Sought is the biaxial strain in its plane at which InS (single layer) has an electron affinity of 4.659 eV (within 0.010 eV). Calculations with PBEsol in VASP are used for this. No settings other than 0, +0.8, +1.6 and +2.4 % are accessible for the runs.

The first run is made at 0 %, and 4.488 eV is obtained. Too low a value was returned by the first run, made at an extreme setting. This left settings on a single side, of which +0.8 % was taken next. It gave 4.575 eV. From a straight line through the last two results, the target is expected near +1.57 %. The run is made at +1.6 % and gives 4.664 eV. With this, the target of 4.659 eV is met within the tolerance, and the search is ended.